The task is to find the pressure giving Mn2PCl (R-3m) a band gap of 0.628 eV, to within 0.010 eV. Runs are done with PBE in VASP 6.6.1. The available settings are limited to 0, 1.5, 3, 4.5 and 6 GPa.

We start at 0 GPa and obtain 0.833 eV. Since the first run, at an extreme setting, came out too high, settings on only one side are left. Next: 3 GPa, giving 0.688 eV.

A straight line through the last two runs reaches the target at about 4.2 GPa. The nearest available setting, 4.5 GPa, gives 0.623 eV. The target, 0.628 eV, is met within tolerance. Search complete.